Which of 8 crystals of the CsCl type has a shear modulus of 94.69 GPa, within 3.00 GPa? We calculate shear modulus for one candidate at a time, at the SCAN level with VASP. Earlier calculations give the mean nearest-neighbour distance of each candidate, as listed below.

| candidate | mean nearest-neighbour distance (Å) |
|---|---|
| AlPd | 2.6258 |
| CuPd | 2.5682 |
| MgAg | 2.8337 |
| CdAg | 2.8843 |
| ZrRu | 2.8202 |
| ScAg | 2.9385 |
| CaPd | 3.0277 |
| HfRu | 2.7740 |

Within crystals of the CsCl type, previous results link a larger mean nearest-neighbour distance mostly to a lower shear modulus. The next candidate is chosen with this in mind.

The calculation for HfRu comes first and returns 112.82 GPa. Since the value is too high, MgAg is tried next, having a larger mean nearest-neighbour distance of 2.8337 Å. It yields 37.10 GPa. The linear estimate for mean nearest-neighbour distance is about 2.7883 Å. Of the remaining candidates, ZrRu (2.8202 Å) is nearest and returns 94.36 GPa. With this, the crystal sought is found after three runs.